We have 8 crystals of space group C2/c that contain oxygen. We want one whose minimum direct gap is 3.16 eV, give or take 0.20 eV. The minimum direct gap comes from PBEsol calculations in GPAW, one crystal after another.

From earlier calculations, the mean nearest-neighbour distance of each candidate is known:

| candidate | mean nearest-neighbour distance (Å) |
|---|---|
| NaScSi2O6 | 1.75 |
| FeSbO2F2 | 1.97 |
| YTaO4 | 1.96 |
| TaAlO4 | 1.86 |
| CaTiSiO5 | 1.78 |
| LuTaO4 | 1.96 |
| SnO2 | 1.98 |
| MgSiO3 | 1.71 |

Among crystals of space group C2/c that contain oxygen, earlier results link mean nearest-neighbour distance and minimum direct gap: those with a larger mean nearest-neighbour distance mostly have a smaller minimum direct gap. This helps us pick. The search begins with SnO2, which gives 0.68 eV. Below the target. Next candidate: TaAlO4, with a smaller mean nearest-neighbour distance of 1.86 Å. Result: 3.29 eV. So this is the crystal we were looking for.